The volume per atom of BaSe3 (P-42_1m) is to be brought to 25.99 Å³, within 0.02 Å³, by a suitable choice of strain along [100] under uniaxial stress. The calculations use LDA in GPAW 26.7.0. The choice is limited to -3, -1.5, 0, +1.5 and +3 %, since these are the only settings at which runs can be made.

The result of the first run, at 0 %, is 26.10 Å³.

It is known that stretching a crystal usually gives it more volume. As the value obtained so far is too high, the search moves to -1.5 %, and the result there is 25.99 Å³. This meets the target of 25.99 Å³ within the tolerance, and no further runs are needed.